We search 10 crystals that contain molybdenum for a maximum zone-centre phonon frequency without LO shift of 617 cm⁻¹, within 10 cm⁻¹. Candidates are calculated one by one with WC in SIESTA. The mean atomic mass of every candidate is known in advance. It is listed below.

| candidate | mean atomic mass (u) |
|---|---|
| BaMoO3 (cubic perovskite) | 56 |
| NbMo4 (Fmmm) | 95 |
| W2MoSe9 (Cmmm) | 98 |
| NiMo (P2/m) | 77 |
| V2RuMo (Heusler) | 75 |
| MoSO (P4/nmm) | 48 |
| NiMo (WC type) | 77 |
| WMo (Cmmm) | 140 |
| BaMoSe4 (I4_1/a) | 92 |
| NbMo3 (Cmmm) | 95 |

In crystals that contain molybdenum, a higher mean atomic mass tends to come with a lower maximum zone-centre phonon frequency without LO shift. Earlier results show this, and it steers the next pick.

We start with V2RuMo, which gives 255 cm⁻¹.

That is too low. So we take a crystal with a lower mean atomic mass: MoSO, at 48 u. It gives 714 cm⁻¹.

The last two results, joined by a straight line, point to a mean atomic mass of about 54 u. Nearest among the remaining crystals is BaMoO3, with 56 u. Its result is 567 cm⁻¹.

This search found nothing. The target was 617 cm⁻¹. Read with the search rule, the results so far put the mean atomic mass of the wanted crystal between 48 u and 56 u. No remaining candidate has a mean atomic mass in that range. The nearest result was 567 cm⁻¹, for BaMoO3.